The task is to find the pressure at which TiRu (CsCl type) has a product of resistivity and mean free path of 14.934 ×10⁻¹⁶ Ω m², allowing a deviation of 0.030 ×10⁻¹⁶ Ω m². To do so, we perform calculations with PBE in Quantum ESPRESSO 7.5. In the present case, a calculation can be run at 0, 1.5, 3 and 4.5 GPa only.

A first calculation is made at 0 GPa. The result is 15.556 ×10⁻¹⁶ Ω m². Since the first run sat at the edge of the available settings and its value was too high, the remaining settings all lie on one side. Of these, 1.5 GPa is tried next and gives 15.346 ×10⁻¹⁶ Ω m². Assuming a straight line through the two most recent points, we expect the target at about 4.4 GPa. The run at 4.5 GPa, the nearest available setting, gives 14.928 ×10⁻¹⁶ Ω m². The result meets the target of 14.934 ×10⁻¹⁶ Ω m² within the tolerance, and no further runs are needed.